Biaxial strain in the (001) plane and the band gap of SiGe2SnO8 (Pm)

The task is to find the biaxial strain in the (001) plane that brings the band gap of SiGe2SnO8 (Pm) to 1.64 eV. A deviation of up to 0.01 eV is accepted. We use PBEsol in GPAW 26.7.0. The available settings are -1, -0.5, 0, +0.5 and +1 %. No others can be used.

The search begins at −1 %, with a result of 1.87 eV. The search started from an extreme setting. That run gave a value that was too high. All remaining settings therefore lie on one side. The next choice was 0 %, which gave 1.71 eV. The last two runs suggest, on a straight line, about +0.44 %. So the next run is at +0.5 %, the nearest setting. It gives 1.64 eV. This is close enough to the target of 1.64 eV. The search stops here.